We now ask which of 12 crystals that contain arsenic has a minimum direct gap of 1.03 eV, within 0.06 eV, calculating the minimum direct gap for one candidate at a time with PBEsol in GPAW.

Before starting, we list the formation energy of each candidate, which is known from earlier calculations.

| candidate | formation energy (eV/atom) |
|---|---|
| Al2InAs3 (Cm) | -0.34 |
| LiAsSe2 (R3m) | -0.52 |
| Al5InAs6 (Cm) | -0.39 |
| AlAs (zinc blende) | -0.43 |
| Al6AsP5 (P3m1) | -0.55 |
| PdAs2 (C2/c) | -0.28 |
| Li2AuAsS4 (P-42m) | -0.50 |
| Al6SbAs2P3 (C2) | -0.42 |
| KMnAs (P4/nmm) | -0.33 |
| FeAs4 (C2/c) | -0.15 |
| Al3InAs4 (Cm) | -0.37 |
| Ga3SbAs2 (Cc) | -0.23 |

Since earlier results for crystals that contain arsenic mostly pair a higher formation energy with a smaller minimum direct gap, we can use the formation energy to steer the search among these candidates. Beginning with FeAs4, we find a minimum direct gap of 0.29 eV. Since the value is too low, the search turns to a lower formation energy, choosing PdAs2 (-0.28 eV/atom). It gives 0.49 eV. To raise the result, a candidate with a lower formation energy is selected: Al5InAs6 (-0.39 eV/atom), giving 1.45 eV. The straight line through the two most recent results reaches the target at a formation energy of about -0.34 eV/atom. Choosing the nearest remaining crystal, Al2InAs3 with -0.34 eV/atom, we find 1.05 eV. For Al2InAs3 we obtain 1.05 eV, which meets the target of 1.03 eV, and we stop after four runs.